This section looks for a maximum atomic spin moment of 0.735 μB, within 0.030 μB, among 11 sheets that contain vanadium. We compute the maximum atomic spin moment of each candidate separately, with PBE+D3(BJ) in the unnamed plane-wave code. The table below gives the density of states near the Fermi level of every candidate. These values come from earlier calculations.

| candidate | form | DOS within 0.2 eV of the Fermi level (states/eV per atom) |
|---|---|---|
| Ta3VSe8 | single layer | 0.41 |
| VSnSeS3 | 2 layers | 0.48 |
| VSnS4 | single layer | 0.44 |
| VSe2 | 2 layers | 0.65 |
| V4Te6SeS | single layer | 0.64 |
| VClO | single layer | 0.75 |
| NbVSnS6 | single layer | 0.41 |
| TiVSnS6 | 2 layers | 0.38 |
| HfVS4 | single layer | 0.45 |
| TiVTe4 | 2 layers | 0.57 |
| VBrO | single layer | 0.78 |

In earlier results for sheets that contain vanadium, the density of states near the Fermi level and the maximum atomic spin moment mostly rise together. A higher density of states near the Fermi level thus points to a larger maximum atomic spin moment. This guides the choice.

We start with Ta3VSe8. The calculated maximum atomic spin moment is 0.665 μB. The result is too low. We turn to a higher density of states near the Fermi level and choose HfVS4 (0.45 states/eV per atom). It yields 0.959 μB. The value exceeds the target. A lower density of states near the Fermi level is called for. VSnS4 has 0.44 states/eV per atom and gives 0.739 μB. The crystal matches the target within the tolerance. The search ends.